At which thickness of a film with (001) faces does the surface energy of BaBr2 (Pnma) come to 0.217 J/m², within 0.005 J/m²? Calculations with PBEsol, performed in GPAW, are used to answer this. Calculations are available only at the following settings: 4.9, 9.9, 14.8 and 19.7 Å.

The first run, at 4.9 Å, gives 0.141 J/m². The first run, at the extreme setting, fell short of the target. The search is thus confined to one side, and the next run, at 14.8 Å, gives 0.234 J/m². The target lies between the results at 4.9 Å and 14.8 Å, so the next run is made at 9.9 Å, between the two. It gives 0.220 J/m². This meets the tolerance, and the search is complete after three runs.

For reference, the complete set of runs is tabulated below in the sequence in which they were carried out.

| thickness (Å) | surface energy (J/m²) |
|---|---|
| 4.9 | 0.141 |
| 14.8 | 0.234 |
| 9.9 | 0.220 |